## Dependence of the density of Ru (hcp) on pressure

For Ru (hcp), the pressure that gives a density of 12.946 g/cm³ within 0.020 g/cm³ is determined with PBEsol, using VASP. The available settings are limited to 0, 2.5, 5 and 10 GPa.

At 0 GPa, a value of 12.607 g/cm³ is obtained in the first run.

Because pressure raises the density, and the value so far is too low, the search was moved to 5 GPa. A value of 12.782 g/cm³ was found.

From a straight line through the two most recent results, the target is expected near 9.7 GPa. At 10 GPa, the closest available setting, 12.949 g/cm³ is obtained.

With this, 12.946 g/cm³ is reached within the tolerance, and no further setting is tried.